# Finding the biaxial strain in the (110) plane that gives MgO (rock salt) a target mean nearest-neighbour distance

At which biaxial strain in the (110) plane does the mean nearest-neighbour distance of MgO (rock salt) come to 2.1029 Å, within 0.0010 Å? We answer this with rigid-ion Morse calculations in LAMMPS. Runs are available at -0.8, 0, +0.8 and +1.6 % and at no other setting.

At 0 %, the first calculation yields 2.1201 Å.

The value so far is too high. Since stretching a crystal usually moves its atoms apart, the search moves to −0.8 %, which gives 2.1031 Å. The result lies within the tolerance, which ends the search after two runs.